# The pressure that gives Si3Ge (P3m1) a chosen mean nearest-neighbour distance

For Si3Ge (P3m1), the mean nearest-neighbour distance depends on pressure. The aim is a value of 2.3698 Å, within 0.0009 Å. The calculations are done with SevenNet-l3i5 in SevenNet. The settings at which a calculation may be performed are restricted to 0, 0.5, 1 and 2 GPa.

A first calculation at 0 GPa gives 2.3882 Å. So far the result was too high. It is known that pressure usually brings the atoms closer together. That pointed to 1 GPa as the next setting. The run gave 2.3786 Å. A linear estimate puts the target near 1.92 GPa. The nearest setting available is 2 GPa. There the result is 2.3696 Å. The value is close enough to the target. No further runs are needed.